Which of 15 crystals that contain scandium has a band gap of 1.9 eV, within 0.1 eV? We answer this by calculating the band gap with PW91 in VASP 6.6.1, one candidate after the other. The geometries used here come from an earlier relaxation with PBEsol.

For every candidate, the mean atomic mass is known beforehand and given below.

```
candidate   structure  mean atomic mass (u)
Sc2AlN3        Cmc2_1                 26.49
ScAl2BiO6      P2_1/c                 40.39
Sc2GeTe3Se       Imm2                 89.19
Sc3GaN4          Pmmm                 32.58
Sc4GaInN6          Pm                 37.37
ScTiCu2          Pmm2                 54.98
ScHfCu2            Pm                 87.63
YScAl2O6       P2_1/c                 28.38
LuScAl2O6      P2_1/c                 36.99
ScMn2Sb2        P-3m1                 79.67
YSc4InN6           Pm                 38.97
ScN         rock salt                 29.48
NaScZn4As4       P2/m                 62.92
Sc2O3           P-3m1                 27.58
ScInN2           R-3m                 46.95
```

Among crystals that contain scandium, a higher mean atomic mass has mostly gone with a smaller band gap in earlier results, and the search uses this to choose the next candidate.

For the first candidate, LuScAl2O6, the calculation gives 3.3 eV.

Since the value is too high, we pick NaScZn4As4, whose mean atomic mass is higher at 62.92 u. The calculation gives 0.0 eV.

The linear estimate from the last two results is a mean atomic mass of about 47.99 u. We take ScInN2, the nearest candidate left with 46.95 u, and obtain 1.9 eV.

This is the crystal the search was looking for.